**Solving for share of B replaced by Ga: the volume per atom of BP (zinc blende)**

At which share of B replaced by Ga does the volume per atom of BP (zinc blende) reach 20.13 Å³, within 0.40 Å³? r2SCAN+D3(BJ) calculations in GPAW answer this. Runs are possible at 0, 25, 50, 75 and 100 %, and at no other setting.

We begin with 50 %. The result is 15.65 Å³. The result lies below the target. To find the direction, we run at 25 %, which yields 13.63 Å³.

The direction is wrong. At 75 %, on the other side, we obtain 17.87 Å³. The direction is right, the step too small. At 100 %, further on, we obtain 20.31 Å³. With this run the target 20.13 Å³ is met within the tolerance. The search is complete after four runs.